Selecting among crystals that contain scandium by band gap

To find which of 11 crystals that contain scandium has a band gap of 4.45 eV within 0.20 eV, candidates are calculated singly with PBEsol in VASP. For each candidate, the formation energy is known from earlier calculations:

```
candidate    structure  formation energy (eV/atom)
YScAlN3           Imm2                       -1.58
SmScIr4          F-43m                       -0.64
YScAl4            Pmma                       -0.52
ScCuAs2         P4/nmm                       -0.75
Sc2GeTe2Se2        R3m                       -0.44
ScAgSe2            R3m                       -1.08
Sc2Ir           I4/mcm                       -0.76
Sc3AlO6             R3                       -3.47
Sc2AlGaN4           Cm                       -1.36
LuScGe2O7           C2                       -2.70
Y2ScAlGa4N8       C2/m                       -0.88
```

Among crystals that contain scandium, a higher formation energy has mostly gone with a smaller band gap in earlier results. The search uses this to pick the next candidate.

First, Y2ScAlGa4N8 is calculated: 1.31 eV. This is too low, so a crystal with a lower formation energy is next: LuScGe2O7, at -2.70 eV/atom. It gives 4.03 eV. The result falls short of the target. Sc3AlO6, whose formation energy is lower at -3.47 eV/atom, follows and gives 4.35 eV. This is the crystal that was looked for, and the search ends.